Among 11 crystals that contain germanium we look for a crystal whose transverse speed of sound is 2.70 km/s to within 0.05 km/s. Each candidate is calculated separately with AM05, using VASP. For all candidates the mean atomic mass is known in advance:

| candidate | structure | mean atomic mass (u) |
|---|---|---|
| Si7Ge | P-43m | 33.65 |
| RuGe | CsCl type | 86.85 |
| HfPdGe | half-Heusler | 119.18 |
| Si3Ge5 | P-43m | 55.93 |
| SiGe7 | P-43m | 67.06 |
| GeSn | zinc blende | 95.67 |
| AlRu2Ge | P4/mmm | 75.44 |
| TiPdGe | half-Heusler | 75.64 |
| HfGeO4 | I-4m2 | 52.52 |
| ZrPdGe | half-Heusler | 90.09 |
| Mg2Ge | antifluorite | 40.41 |

For crystals that contain germanium, earlier results suggest that a higher mean atomic mass usually comes with a lower transverse speed of sound, so the choice follows that trend.

We start with Si7Ge, which gives 4.71 km/s. The value is too high. Moving to a higher mean atomic mass, we calculate HfPdGe, whose mean atomic mass is 119.18 u, and obtain 2.39 km/s. The value is too low. Moving to a lower mean atomic mass, we calculate GeSn, whose mean atomic mass is 95.67 u, and obtain 2.38 km/s. The result for GeSn does not follow the rule of thumb, since it is further from the target. The mean atomic mass is only part of the picture, and the search goes on. Since the value falls short of the target, we turn to a crystal with a lower mean atomic mass, RuGe (86.85 u). Its result is 2.85 km/s. The last two points, taken on a straight line, give about 89.66 u as the mean atomic mass for the target. The nearest remaining crystal is ZrPdGe, at 90.09 u, and it yields 2.74 km/s. With a result this close to 2.70 km/s, this crystal is the one looked for, and the search is complete.